### Going through crystals of space group P2_13 that contain germanium to match a density

Let's search 9 crystals of space group P2_13 that contain germanium for one whose density comes to 9.19 g/cm³, within 0.30 g/cm³, calculating one candidate at a time with r2SCAN in the unnamed plane-wave code.

For every candidate, we already know the mean atomic mass, listed here:

\begin{tabular}{lr}
\hline
candidate & mean atomic mass (u) \\
\hline
RhGe & 87.77 \\
PtGe & 133.86 \\
VGe & 61.79 \\
MoGe & 84.29 \\
WGe & 128.24 \\
CoGe & 65.78 \\
RuGe & 86.85 \\
GeSeO & 55.87 \\
OsGe & 131.43 \\
\hline
\end{tabular}

Earlier results for crystals of space group P2_13 that contain germanium show that those with a higher mean atomic mass mostly have a higher density, so we use that to choose. We start with WGe, whose density comes out as 13.87 g/cm³. That is too high, so a crystal with a lower mean atomic mass comes next: MoGe, with a mean atomic mass of 84.29 u. It gives 9.12 g/cm³. So the search is over, since this crystal is the one being looked for.